### CsPbI3 (cubic perovskite): solving for the pressure at a given density

Question: at which pressure does the density of CsPbI3 (cubic perovskite) reach 5.10 g/cm³, within 0.02 g/cm³? We answer it with calculations using LDA in SIESTA 5.4.2. The available settings are 0, 0.5, 1 and 2 GPa. There are no runs at any other setting.

The first run is at 2 GPa and gives 5.51 g/cm³. We know that pressure raises the density. With the current value too high, that points to 1 GPa, and the run there gives 5.32 g/cm³.

A straight line through the last two runs reaches the target at about -0.16 GPa. The nearest available setting is 0 GPa, which gives 5.10 g/cm³. This lies within the tolerance of the target, and the search is done.